### Looking through crystals of the NiAs type to match a required Fermi velocity

This search looked for a crystal among 9 crystals of the NiAs type with a Fermi velocity of 5.5 ×10⁵ m/s, within 0.3 ×10⁵ m/s. The Fermi velocity was computed one candidate at a time, with revTPSS in VASP 6.6.1.

The following table gives the volume per atom of the candidates, which had been calculated earlier.

| candidate | volume per atom (Å³) |
|---|---|
| AgSn | 22.372 |
| PdSb | 20.102 |
| ZnPt | 16.098 |
| CrS | 14.035 |
| AuSn | 22.452 |
| CrSb | 19.626 |
| CoS | 12.134 |
| SiGe | 17.567 |
| MnBi | 22.182 |

The choice was guided by earlier results for crystals of the NiAs type, in which a larger volume per atom was mostly found together with a higher Fermi velocity.

The search began with AgSn. Its Fermi velocity came out as 11.6 ×10⁵ m/s.

To bring the value down, a candidate with a smaller volume per atom was needed. The choice was SiGe, at 17.567 Å³, and its result was 10.9 ×10⁵ m/s.

This was too high, so a crystal with a smaller volume per atom was chosen next: CrS, whose volume per atom was 14.035 Å³. It gave 2.8 ×10⁵ m/s.

The last two results, joined by a straight line, pointed to a volume per atom of about 15.212 Å³. The next candidate was therefore ZnPt, with 16.098 Å³, and it gave 5.5 ×10⁵ m/s.

The result was within the tolerance, so this crystal was the one looked for.